## Cu3Au (Cu3Au type): finding the biaxial strain in the (001) plane that gives a chosen product of resistivity and mean free path

The aim here is to find the biaxial strain in the (001) plane that gives Cu3Au (Cu3Au type) a product of resistivity and mean free path of 9.487 ×10⁻¹⁶ Ω m², within 0.005 ×10⁻¹⁶ Ω m². I ran the calculations with PBEsol in VASP. Runs can be done at 0, +1.2, +2.4 and +3.6 % and at no other setting.

My first run was at +1.2 %. It gave 9.478 ×10⁻¹⁶ Ω m².

The value is too low, and one run alone does not show the direction. A second run at +3.6 % gave 9.546 ×10⁻¹⁶ Ω m².

The runs at +1.2 % and +3.6 % bracket the target. I tried +2.4 %, in between, and got 9.490 ×10⁻¹⁶ Ω m².

Since this lies within the tolerance, no further runs were needed. The search took three runs in total.

The table below lists every run described above, in the order in which I made them.

| strain (%) | resistivity × mean free path (×10⁻¹⁶ Ω m²) |
|---|---|
| 1.2 | 9.478 |
| 3.6 | 9.546 |
| 2.4 | 9.490 |